A screen of crystals of space group Imm2 for a chosen band gap

The target is a band gap of 4.86 eV, within 0.20 eV, and the candidates are 9 crystals of space group Imm2. Calculations with HSE06 in the unnamed plane-wave code are run for one candidate after another. The table below lists the formation energy of each candidate, taken from earlier calculations.

```
candidate       formation energy (eV/atom)
BaSrPb2O6                            -1.68
ScGa2InSe6                           -0.83
ScGa2InS6                            -0.97
W4Si3Ge5                             -0.08
Zn4BeTe2Se3                          -0.73
Zr3Mn3Ir3SiGe2                       -0.32
ScGa2InO6                            -2.31
BaHf2PbO6                            -3.01
BaSrZr2O6                            -3.41
```

The choice of candidates is guided by earlier results for crystals of space group Imm2: there, a higher formation energy mostly comes with a smaller band gap. The first crystal to be calculated is W4Si3Ge5, and the result is 0.00 eV. The last result falls short of the target, so BaHf2PbO6 is calculated next, with a lower formation energy of -3.01 eV/atom. It gives 4.89 eV. That meets the target of 4.86 eV within the tolerance, and the search stops after two runs.